This search looked for a crystal among 13 films that contain indium with an ionisation energy of 6.563 eV, within 0.070 eV. The ionisation energy was computed one candidate at a time, with LDA in VASP 6.6.1. The table below lists the mean nearest-neighbour distance of each candidate, taken from earlier calculations.

| candidate | crystal structure | film | mean nearest-neighbour distance (Å) |
|---|---|---|---|
| AlIn4As2P3(11-20) | R3m | 4.1 Å | 2.441 |
| In5Bi2Sb3(110) | – | 11 Å, Bi at the surface | 2.797 |
| InP(110) | – | 12 Å, P at the surface | 2.505 |
| In5Sb3P2(110) | – | 11 Å, P at the surface | 2.657 |
| Ga2InSbAs2(11-20) | P3m1 | 4.2 Å | 2.453 |
| GaInSb2(11-20) | P3m1 | 6.6 Å | 2.663 |
| InSb(10-10) | wurtzite | 7.9 Å | 2.764 |
| Ga3InO6(100) | – | 12 Å, In at the surface | 1.863 |
| Al2GaInO6(10-10) | P-3m1 | 10.9 Å | 1.878 |
| Al5InSb6(10-10) | P31m | 6.5 Å | 2.648 |
| InN(10-10) | wurtzite | 12.2 Å | 2.091 |
| GaInSbAs(11-20) | R3m | 8.5 Å | 2.543 |
| InGaZnO4(11-20) | R3m | 6.6 Å | 1.918 |

For films that contain indium, earlier results had shown that a larger mean nearest-neighbour distance mostly went with a lower ionisation energy. The next candidate was chosen with this in mind.

1. First, GaInSb2(11-20) was calculated, giving an ionisation energy of 5.095 eV.
2. To bring the value up, a candidate with a smaller mean nearest-neighbour distance was needed. The choice was InGaZnO4(11-20), at 1.918 Å, and its result was 6.596 eV.

This was the crystal that was being looked for, so the search ended.